One at a time, 8 crystals that contain selenium are calculated with r2SCAN in VASP until one has a net spin moment per atom of 0.208 μB, within 0.020 μB. Relaxation of the structures was done first, with rVV10. The table lists the density of states near the Fermi level for each candidate, taken from earlier calculations.

| candidate | structure | DOS within 0.2 eV of the Fermi level (states/eV per atom) |
|---|---|---|
| MoSn2Se6 | C2/m | 0.352 |
| Zr2MoSe6 | C2/m | 0.358 |
| NbFeSe2S2 | P-6m2 | 0.619 |
| ReWTe2Se2 | P3m1 | 0.312 |
| VPtSe2S2 | C2/m | 0.414 |
| CrSe2 | P-3m1 | 0.502 |
| NbFeTe2Se2 | P-6m2 | 0.642 |
| VSe2 | P-3m1 | 0.490 |

In earlier results for crystals that contain selenium, the net spin moment per atom was mostly larger where the density of states near the Fermi level was higher. This rule, limited to crystals that contain selenium, informs the selection. The first candidate is NbFeTe2Se2, with a net spin moment per atom of 0.577 μB. Above the target, so the search moves to a lower density of states near the Fermi level. VPtSe2S2, with 0.414 states/eV per atom, gives 0.204 μB. This is the crystal in question, and the search ends.